The task is to find the biaxial strain in the (100) plane at which TaVO4 (Cmmm) has a density of 7.16 g/cm³, give or take 0.01 g/cm³. We use PET-OMat-S in UPET and try one setting after another. Only -1, -0.5, 0, +0.5 and +1 % are available as settings for the runs, and any answer must be chosen from among them.

Our first calculation, at 0 %, yields 7.10 g/cm³.

Because the current value is too low, we need to push it the other way. Here a basic physical fact helps: stretching a crystal usually lowers its density. Following it, we choose -1 % and obtain 7.22 g/cm³.

If we draw a straight line through the two most recent results, it meets the target near -0.50 %. We therefore run at -0.5 %, the closest available setting, and get 7.16 g/cm³.

The result lies within the tolerance, which means the search is finished. Reaching 7.16 g/cm³ took three runs.